To find which of 9 crystals of four elements reaches a formation energy of -1.21 eV/atom (within 0.10 eV/atom), I calculated candidates one after the other using r2SCAN in VASP 6.6.1.

Each candidate's mean atomic mass was known in advance:

```
candidate,structure,mean atomic mass (u)
YTiAl2O6,R3,29
ZnCdPbSe3,P3m1,104
Cd5HgSeS5,Cm,83
SiGeSn2O8,Pmmn,39
YScSi2O7,C2,27
MgAl2GeC,P3m1,33
Ba2MgWSe6,Fm-3m,96
Sr2TiNbO6,P4/mmm,41
CdPbSeS,Pmm2,108
```

To choose, I relied on what earlier results show for crystals of four elements: where the mean atomic mass is higher, the formation energy is mostly higher too. Sr2TiNbO6 came first and gave -3.34 eV/atom. Too low, so I picked Ba2MgWSe6, whose mean atomic mass of 96 u is higher. Its result was -1.23 eV/atom. This one fits, and the search ended after two runs.